Screening crystals that contain vanadium by transverse speed of sound

The aim is to find, among 13 crystals that contain vanadium, one whose transverse speed of sound comes to 3.25 km/s, within 0.10 km/s. I ran MACE-MPA-0 in MACE for one candidate at a time. I already had the mean atomic mass of each candidate. The list follows.

| candidate | mean atomic mass (u) |
|---|---|
| Ta3Nb4VC5N3 (Cm) | 67 |
| VAg3 (Cu3Au type) | 94 |
| HfV3Se8 (P1) | 80 |
| HfVSe4 (Pc) | 91 |
| Ti3V5Cr16 (P-43m) | 51 |
| V13Cu3 (P4/mmm) | 53 |
| Zr2V3Ni (R-3m) | 66 |
| Zr5VN6 (C2/m) | 49 |
| VNiPt (P4/nmm) | 102 |
| VCoGe (P6_3/mmc) | 61 |
| TaVCN (P3m1) | 64 |
| TiVO4 (Pmmm) | 27 |
| TaVSiC (R3m) | 68 |

Among crystals that contain vanadium, the earlier calculations mostly pair a higher mean atomic mass with a lower transverse speed of sound. I applied this rule only to crystals that contain vanadium when choosing the next candidate.

The first candidate was VAg3. Its transverse speed of sound came out as 1.58 km/s. The value lies below the target, so I went on to V13Cu3, whose mean atomic mass is lower (53 u). It gave 2.78 km/s. The result was below the target, so the next run was Zr5VN6, with its lower mean atomic mass of 49 u. It gave 4.19 km/s. The result was above the target, so the next run was Ti3V5Cr16, with its higher mean atomic mass of 51 u. It gave 3.20 km/s. With this result within the tolerance, the search is over after four runs, and this is the crystal I was after.